Here we go through 11 crystals that contain beryllium, calculating the shear modulus of one at a time with MACE-MPA-0 in MACE, until one reaches 82.5 GPa within 1.0 GPa.

From earlier calculations, the candidates have the following volumes per atom.

```
candidate          volume per atom (Å³)
Be3CdTe3Se (Pmm2)                 24.47
Be3CdTe2S2 (R3m)                  21.71
MgBe3O4 (Cm)                       8.36
ZnBeS2 (P3m1)                     17.34
Be2Al3GaO8 (Pm)                   10.88
Zn3Be2Se4S (R3m)                  20.62
Be2HgS3 (P6_3mc)                  17.94
Mg2BeO3 (Imm2)                    10.37
Zn4BeSe5 (I-4)                    22.37
BeCdO2 (Pmn2_1)                   10.71
Be4CdTeS4 (R3m)                   18.30
```

Earlier results for crystals that contain beryllium show that those with a larger volume per atom mostly have a lower shear modulus. This guides the choice of candidates. We start with Be3CdTe3Se, which gives 31.7 GPa. The result is below the target. Next is Mg2BeO3, with a smaller volume per atom of 10.37 Å³, which gives 64.8 GPa. We need a higher value, so we choose MgBe3O4 with its smaller volume per atom of 8.36 Å³. It gives 82.8 GPa. This crystal meets the target of 82.5 GPa, so the search stops after three runs.